Task: find the biaxial strain in the (110) plane that gave BeO (zinc blende) a phonon-limited electron mobility at 300 K normal to the strained plane of 740.4 cm²/(V s), to within 20.0 cm²/(V s). The calculations were done with r2SCAN in VASP 6.6.1. Mobilities combine HSE06 bands (VASP) with GGA electron–phonon couplings (Quantum ESPRESSO). Only -1, 0, +1 and +2 % were open to calculation, so the answer had to be chosen from among these values.

The first run, at 0 %, gave 858.3 cm²/(V s). The value was too high. Since one run could not tell us the direction, we tried -1 % next and obtained 1045.4 cm²/(V s).

A straight line through the last two runs reached the target at about +0.6 %. The nearest available setting was +1 %, which gave 738.7 cm²/(V s). This fell within the tolerance, so the search was complete after three runs.